Using FLEUR with WC, we looked for the biaxial strain in its plane at which CdF2 (single layer) attains a band gap of 3.76 eV, accepting results within 0.01 eV. We used structures that had previously been relaxed with PBE. Runs are available at 0, +1, +2 and +3 % and at no other settings.

Our first calculation was done at 0 %. It yields 3.82 eV. Because the first run was already at a limit of the range and came out too high, the remaining choices all fall on one side. +2 % was next in line and produced 3.76 eV. This is within the tolerance of the target value, so the search ends here after two runs.